Let's search 11 point defects in crystals that contain silicon for one whose substitution energy comes to 3.5 eV, within 0.1 eV, calculating one candidate at a time with SevenNet-0 in SevenNet 0.13.0. Here is the change in volume per atom for every candidate, taken from earlier calculations:

| candidate | crystal structure | defect | change in volume (%) |
|---|---|---|---|
| Si2GeN4 | Pm | Ga-doped, cell of 28 atoms | 0.86 |
| SiC | I-4m2 | Al-doped, +0.5% biaxial strain in the (001) plane, cell of 32 atoms | 0.65 |
| Si3Sn | P-4m2 | Ga-doped, cell of 32 atoms | −1.11 |
| Si3Ge3N8 | Imm2 | Bi-doped, cell of 28 atoms | 5.21 |
| TiNbSi4 | Amm2 | Ta-doped, cell of 30 atoms | 0.19 |
| Zn2SiO4 | I-42d | Ag-doped, cell of 28 atoms | 2.51 |
| Hf3Si2 | P4/mbm | Ga-doped, cell of 30 atoms | 0.54 |
| HfTiW2Si4 | Pm | As-doped, cell of 32 atoms | 0.66 |
| PdPt3Si3Ge | Pm | Sb-doped, cell of 32 atoms | 2.08 |
| YRu2Si2 | I4/mmm | Ge-doped, cell of 25 atoms | 0.80 |
| Zr3TiPt4Si4 | Pm | Pd-doped, cell of 24 atoms | −0.03 |

Because earlier results for point defects in crystals that contain silicon show a larger change in volume per atom mostly paired with a higher substitution energy, the change in volume per atom guides which candidate to try.

Starting with Sb-doped PdPt3Si3Ge, we get a substitution energy of 0.4 eV.

Below the target. Next is Bi-doped Si3Ge3N8, whose change in volume per atom is larger at 5.21 %, giving 3.5 eV.

So the search is over, since this crystal is the one being looked for.